### Tuning the energy above the undeformed crystal of BAs (zinc blende) through the biaxial strain in the plane normal to [111]

The aim of this part of the work was to locate the biaxial strain in the plane normal to [111] for which the energy above the undeformed crystal of BAs (zinc blende) equals 5 meV/atom within a tolerance of 1 meV/atom. The calculations were carried out with r2SCAN in the unnamed code. Since runs are possible only at -2.5, -2.08, -1.67, -1.25, -0.83 and −0.42 %, the answer is restricted to these values.

We began at −2.08 %, where the calculation yields 15 meV/atom.

It is known that the energy rises as the crystal is deformed further. As the current result was too high, this pointed to −1.67 % as the next setting, and the run there gave 9 meV/atom.

Because the value moved towards the target but fell short, we went on to −1.25 %, where the calculation yields 5 meV/atom.

This value lies within the tolerance, so the search was complete after three runs.